## Locating a desired density of states near the Fermi level among crystals of space group P6_3/mmc that contain molybdenum

This search covered 11 crystals of space group P6_3/mmc that contain molybdenum and sought a density of states near the Fermi level of 0.802 states/eV per atom, within 0.020 states/eV per atom. Each candidate was calculated individually with PBEsol using FLEUR.

The following table contains the mean atomic mass of all candidates, which was known in advance.

| candidate | mean atomic mass (u) |
|---|---|
| MoP | 63 |
| MoC | 54 |
| TiMoN2 | 43 |
| Mo2AlC | 58 |
| Mo2AlN | 58 |
| Rh3Mo | 101 |
| MoN | 55 |
| RuMoN2 | 56 |
| Ir3Mo | 168 |
| MoB2 | 39 |
| Co3Mo | 68 |

Earlier results for crystals of space group P6_3/mmc that contain molybdenum showed that those with a higher mean atomic mass mostly had a higher density of states near the Fermi level. This trend guided the choice of candidates.

The calculation for MoN, the first candidate, yielded 0.377 states/eV per atom. The result fell short of the target, so a candidate with a higher mean atomic mass was calculated next. For Rh3Mo, with 101 u, the result was 0.790 states/eV per atom. This value fell within the tolerance, so the crystal was accepted and the search was concluded.